Which biaxial strain in the (10-10) plane gives the wanted mean nearest-neighbour distance for Ti2MnNiO6 (R3)

Target: a mean nearest-neighbour distance of 1.9022 Å for Ti2MnNiO6 (R3), within 0.0007 Å. I vary the biaxial strain in the (10-10) plane and calculate with PET-OMat-S, using UPET 0.3.1. I have no settings other than -3, -2, -1 and 0 % to work with.

At 0 % the result is 1.9119 Å. The value so far is too high. Since stretching a crystal usually moves its atoms apart, I moved to -2 %, which gave 1.9018 Å. This result is within the tolerance, so no further runs are needed. An interpolation between runs puts 1.9022 Å at about -1.92 %.